Which of these 16 crystals that contain gallium has a Debye temperature of 366.34 K, give or take 10.00 K? We go through them one by one, computing the Debye temperature with SevenNet-l3i5 in SevenNet.

Here is the volume per atom for each candidate, taken from earlier calculations:

| candidate | structure | volume per atom (Å³) |
|---|---|---|
| YGaN2 | Pmc2_1 | 14.88 |
| AlGaS3 | R-3 | 18.10 |
| HfGa6W | C2/m | 16.15 |
| GaInSe2 | P4/mmm | 24.05 |
| Al2GaInSe6 | R3 | 22.91 |
| GaBiO3 | C2/m | 13.82 |
| GaB2As3 | P3m1 | 16.25 |
| Sc2GaInS6 | Cm | 22.31 |
| GaInN2 | P-4m2 | 13.82 |
| Y4AlGaN6 | Cm | 15.65 |
| Lu3GaInN5 | R3m | 12.56 |
| Cs4NbGaBr12 | R-3m | 40.07 |
| Ga3InN4 | P-43m | 12.77 |
| AlGa2In2Sb5 | Imm2 | 32.42 |
| Ga3AlN4 | C2/m | 9.43 |
| ScGaN2 | P3m1 | 13.21 |

We lean on earlier results for crystals that contain gallium here, which show that those with a larger volume per atom mostly have a lower Debye temperature.

We start with ScGaN2, and its Debye temperature comes out as 473.61 K. The value lies above the target. A crystal with a larger volume per atom should help, so AlGaS3 (18.10 Å³) is next, giving 355.18 K. A straight line through the last two results puts the target at a volume per atom of about 17.64 Å³. Among the candidates left, GaB2As3 comes nearest with 16.25 Å³, and it gives 360.57 K. This is the one we wanted, and the search ends after three runs.